There are 10 crystals with the wurtzite structure to choose from. We want one whose band gap is 1.481 eV, to within 0.200 eV. The band gap is calculated for each candidate in turn, with GPAW at the GLLB-SC level. Before these calculations, all structures had been relaxed with PBE.

The mean atomic mass is already known for every candidate. It is listed below.

\begin{tabular}{lr}
\hline
candidate & mean atomic mass (u) \\
\hline
AlN & 20 \\
CuCl & 49 \\
AlSb & 74 \\
MgTe & 76 \\
SiSn & 73 \\
BN & 12 \\
CdSe & 96 \\
ZnSe & 72 \\
GaN & 42 \\
AlAs & 51 \\
\hline
\end{tabular}

We pick candidates using earlier results for crystals with the wurtzite structure. In that group, a higher mean atomic mass mostly means a smaller band gap.

The first candidate is ZnSe. Its band gap comes out as 2.164 eV. Above target. The next choice is MgTe, with a higher mean atomic mass of 76 u. Its result is 4.431 eV. With MgTe, the value moved away from the target. This shows that the mean atomic mass is only a rough guide. Since the value is too high, we look for a higher mean atomic mass. CdSe has 96 u. It gives 1.369 eV. The result is close enough to the target. So this crystal is the one we wanted.